We calculate the product of resistivity and mean free path of 11 crystals that contain indium one by one with r2SCAN in the unnamed code until one reaches 6.9 ×10⁻¹⁶ Ω m² within 0.2 ×10⁻¹⁶ Ω m². A relaxation with PBEsol provides the crystal structures for these calculations.

Earlier calculations give the Fermi velocity for each candidate, as the table lists.

| candidate | mean Fermi velocity (×10⁵ m/s) |
|---|---|
| InGe (CsCl type) | 12.92 |
| InAgAu (half-Heusler) | 11.68 |
| InCuAu (half-Heusler) | 11.42 |
| GaInAsN (Pmm2) | 4.91 |
| InRh (CsCl type) | 4.06 |
| In2CuRh (P4/mmm) | 6.05 |
| InPd (CsCl type) | 11.36 |
| InSb (CsCl type) | 11.73 |
| InAuPd (half-Heusler) | 10.18 |
| Ti2InCu (I4/mmm) | 3.59 |
| In2NiAg (Heusler) | 10.96 |

The choice follows a trend from earlier results for crystals that contain indium: where the Fermi velocity is higher, the product of resistivity and mean free path is mostly smaller.

Our first calculation, for InCuAu, yields a product of resistivity and mean free path of 8.4 ×10⁻¹⁶ Ω m². The result is too high, so we move to a crystal with a higher Fermi velocity: InSb, with 11.73 ×10⁵ m/s. It gives 6.9 ×10⁻¹⁶ Ω m². InSb meets the target with 6.9 ×10⁻¹⁶ Ω m², after two runs.